Search among crystals that contain aluminium for a crystal with the wanted band gap

This search goes through 8 crystals that contain aluminium one at a time, calculating the band gap with vdW-DF-cx in SIESTA 5.4.2, until one reaches 0.479 eV within 0.050 eV. The geometries used here come from an earlier relaxation with r2SCAN. Below, for each candidate, is its mean atomic mass, which is known beforehand.

\begin{tabular}{lrr}
\hline
candidate & structure & mean atomic mass (u) \\
\hline
Al2In2AsP3 & Cm & 56.43 \\
AlCl3 & ReO3 type & 33.33 \\
AlGaInAs3 & I4mm & 72.72 \\
AlFeBi2O6 & R3 & 59.68 \\
LaAlO3 & Imma & 42.78 \\
Al4RhRu3 & Im-3m & 64.26 \\
Al2Cl5F & I4/mmm & 31.28 \\
Al4SbAs2P & P3m1 & 51.31 \\
\hline
\end{tabular}

As a guide: in earlier results for crystals that contain aluminium, a higher mean atomic mass usually came with a smaller band gap.

1. The first candidate is AlGaInAs3, and its band gap comes out as 0.000 eV.
2. Too low. Moving to a lower mean atomic mass, we try Al4RhRu3 (64.26 u), which gives 0.000 eV.
3. The value falls short, so we pick Al2In2AsP3, with a lower mean atomic mass of 56.43 u. Result: 1.373 eV.
4. The last two results, joined by a straight line, point to a mean atomic mass of about 61.53 u. Running AlFeBi2O6 (59.68 u), the nearest remaining, gives 0.769 eV.

Search closed without a match. On the results so far and the rule guiding the search, the crystal sought should have a mean atomic mass between 59.68 u and 64.26 u, but none of the untried candidates falls in that range. The nearest result was that of AlFeBi2O6, at 0.769 eV.